The aim is to find which of 12 crystals of space group P3m1 that contain antimony has a minimum optical phonon frequency of 20.49 cm⁻¹, to within 2.00 cm⁻¹. The minimum optical phonon frequency is calculated for one candidate at a time with PBE in VASP. The candidates and their mean nearest-neighbour distance, taken from earlier calculations, are shown below.

```
candidate    mean nearest-neighbour distance (Å)
CoCuSbP                                   2.3761
AlIn2Sb2As                                2.6734
Ga3SbP2                                   2.4283
TiCdSbN                                   2.1656
AlGa3In2Sb6                               2.7200
ZrCdSbN                                   2.2809
Al3BiSbP                                  2.5524
GaIn2SbAs2                                2.6594
HfCdSbN                                   2.2734
ZnInNiSb                                  2.6005
YGaSb2                                    2.7869
Al2InSb3                                  2.7210
```

Earlier results for crystals of space group P3m1 that contain antimony show that those with a larger mean nearest-neighbour distance mostly have a lower minimum optical phonon frequency, which guides the choice of candidate.

The first calculation, for AlIn2Sb2As, gives a minimum optical phonon frequency of 34.35 cm⁻¹. This is too high, so a crystal with a larger mean nearest-neighbour distance is tried next: YGaSb2, whose mean nearest-neighbour distance is 2.7869 Å. It gives 20.60 cm⁻¹. The search is complete after two runs, as this is the crystal sought.